This entry searches 9 point defects in crystals that contain titanium for a change in volume per atom of 0.5 % within 0.1 %. Each candidate is calculated in turn with BEEF-vdW in VASP 6.6.1.

Earlier calculations give the distance to the site's neighbours of each candidate, listed below.

| candidate | crystal structure | defect | mean distance to neighbours (Å) |
|---|---|---|---|
| TiAlCu2 | Heusler | Ga-doped, cell of 32 atoms | 2.64 |
| Ti3AlC | Pm-3m | Zr-doped, cell of 40 atoms | 2.20 |
| TiNb2Mo3 | P4/mmm | Ta-doped, cell of 24 atoms | 2.79 |
| TiB2 | P6/mmm | 6.25% Nb | 2.40 |
| Ti3In | P6_3/mmc | Hf-doped, cell of 24 atoms | 2.99 |
| SrTiO3 | I4/mcm | Pb-doped, cell of 40 atoms | 2.14 |
| TiO2 | I4_1/amd | Y-doped, cell of 54 atoms | 2.19 |
| Ti | hcp | Mg-doped, cell of 36 atoms | 2.93 |
| TiTaAl2 | P4/mmm | Zn-doped, cell of 32 atoms | 2.85 |

The candidates are point defects in crystals that contain titanium. Earlier results for point defects in crystals that contain titanium indicate that a larger distance to the site's neighbours mostly comes with a smaller change in volume per atom, and this guides which candidate is tried. Y-doped TiO2 comes first and gives 2.5 %. This is too high, so a crystal with a larger distance to the site's neighbours is next: Ta-doped TiNb2Mo3, with 2.79 Å. It gives 0.0 %. Linear estimate: a distance to the site's neighbours of about 2.67 Å. The nearest remaining candidate, Ga-doped TiAlCu2 (2.64 Å), gives 0.0 %. Too low: the search moves to a smaller distance to the site's neighbours, choosing TiB2 with 6.25% Nb (2.40 Å). The result is 0.5 %. The search stops here, since this crystal meets the target. Total: four runs.